The biaxial strain in the (0001) plane at which ScBiO3 (R3c) reaches a chosen density

The question was at which biaxial strain in the (0001) plane the density of ScBiO3 (R3c) comes to 7.22 g/cm³, within 0.01 g/cm³. I answered it by calculations with PBE in SIESTA. Only the settings -1.5, -1, -0.5 and 0 % can be run, and no values in between.

The calculation at 0 %, the first of the series, gave 7.14 g/cm³. With the result too low, I relied on the fact that stretching a crystal usually lowers its density. That points towards -1 %, which gave 7.22 g/cm³. As this is within the tolerance, no further runs were needed. The search took two runs in total.